This section follows a search for the biaxial strain in the (0001) plane that gives Ge3Sn (P-3m1) a density of 5.55 g/cm³, within 0.02 g/cm³, the density being calculated with LDA in CP2K. Runs are possible at no settings other than -1.6, -0.8, 0, +0.8 and +1.6 %, so the question can be answered only to within the spacing of this set.

Starting at 0 %, one obtains 5.70 g/cm³. It is known that stretching a crystal usually lowers its density. With the current value too high, this fixes the side on which the search must continue, and the run with +1.6 % returned 5.55 g/cm³. This lies within the tolerance, and the search ends here.